Among 12 crystals of space group I-4, a crystal with a mean nearest-neighbour distance of 1.484 Å ± 0.030 Å is sought. Candidates are calculated one after another using MACE 0.3.16 at the MACE-MPA-0 level. The mean atomic mass of each candidate is already known and is listed below.

| candidate | mean atomic mass (u) |
|---|---|
| ZrHfVGeO8 | 43.44 |
| RbLaAu4O8 | 81.45 |
| LaScTa2O8 | 56.15 |
| ZnAlGaS4 | 41.48 |
| Ni3P | 51.76 |
| SnCO4 | 32.45 |
| MgZnSi2Sb4 | 79.11 |
| MgAg2SiS4 | 49.55 |
| Cu2ZnSnSe4 | 78.38 |
| ScAl2InN4 | 33.72 |
| GaAuGeTe4 | 121.39 |
| ZnGa2Se4 | 74.39 |

The choice of candidates is guided by earlier results for crystals of space group I-4, in which a higher mean atomic mass mostly goes with a larger mean nearest-neighbour distance. Starting with GaAuGeTe4, a value of 2.676 Å was obtained. As the last result is too high, SnCO4, with a lower mean atomic mass (32.45 u), was calculated next and gave 1.505 Å. This is within the tolerance of the target, so this crystal is the one sought, and the search was ended after two runs.